**The biaxial strain in the (001) plane at which NbPt2Mo (Pm) reaches a given volume per atom**

For NbPt2Mo (Pm), the volume per atom should be 15.78 Å³, within 0.03 Å³. Which biaxial strain in the (001) plane gives this? MACE-MPA-0 calculations in MACE are used to find out. We can run the calculation at -2, -1, 0, +1 and +2 % only.

The calculation at −2 % comes first. It gives 15.68 Å³. The result is too low. Recall that stretching a crystal usually gives it more volume. We therefore try 0 % and get 15.91 Å³. Draw a straight line through the last two results. It meets the target near −1.1 %. So the next run is at −1 %, which gives 15.79 Å³. This is within the tolerance. The search ends.

The table gives every run from above, in the order of calculation.

| strain (%) | volume per atom (Å³) |
|---|---|
| −2 | 15.68 |
| 0 | 15.91 |
| −1 | 15.79 |